Searching among crystals of space group P3m1 for a crystal with a chosen minimum direct gap

Among 8 crystals of space group P3m1, one with a minimum direct gap of 0.27 eV within 0.05 eV is sought. The calculations use HISS+SOC in the unnamed plane-wave code, one candidate at a time. Before these calculations, all structures were relaxed with r2SCAN. For all candidates the mean atomic mass is known in advance, as the table shows.

```
candidate  mean atomic mass (u)
ZnCd2S3                    64.4
AlGaSbP                    62.4
Ga3SbP2                    65.5
Ga3P2N                     47.5
ZnCd2Te3                  112.2
In2AsP                     83.9
ZnCd2Se3                   87.9
Ga2InAs2P                  72.5
```

In earlier results for crystals of space group P3m1, mean atomic mass and minimum direct gap mostly rise together: a higher mean atomic mass goes with a larger minimum direct gap. This guides the choice.

1. A first calculation on Ga3SbP2 yields 0.55 eV.
2. Since the result is too high, AlGaSbP is chosen next for its lower mean atomic mass of 62.4 u, and it gives 0.94 eV.
3. Contrary to the rule of thumb, the value for AlGaSbP lies further off, so mean atomic mass does not settle everything. The search goes on from here. Since the result is above the target, Ga3P2N is chosen next for its lower mean atomic mass of 47.5 u. Its result is 0.29 eV.

With this result the crystal that was looked for has been found.